Screening crystals that contain nickel for a set Debye temperature

Here we ask which of 11 crystals that contain nickel comes within 8.00 K of a Debye temperature of 325.87 K. Calculations with MACE-MPA-0 in MACE are run for one candidate after another.

The table below gives the volume per atom for each candidate, taken from earlier calculations.

```
candidate           volume per atom (Å³)
Al2CoNi3 (P4mm)                   11.603
V5Ni4Pt4Ge3 (Pm)                  13.581
HfV2NiSi4 (Pm)                    13.705
FeNiPt2 (Pmmm)                    13.741
Co6NiRu (Pmm2)                    11.324
TiAlNiCu (F-43m)                  13.212
Co3Ni3N2 (P312)                    9.517
GdY3Ni4Sb4 (P-43m)                21.712
MnFe5Co2NiPt (Pm)                 12.179
MnCo2Ni4PtB8 (Cm)                  8.304
NiAuSn8 (C222)                    24.714
```

Among crystals that contain nickel, a larger volume per atom usually goes with a lower Debye temperature, according to earlier results. This helps us decide which candidate to try next.

We begin with Al2CoNi3, which gives 432.52 K. The value lies above the target, so we turn to FeNiPt2, whose volume per atom of 13.741 Å³ is larger. It comes out at 334.29 K. We are too high, which points to a crystal with a larger volume per atom. With 21.712 Å³, GdY3Ni4Sb4 fits, and it gives 325.47 K. This is the crystal we were looking for.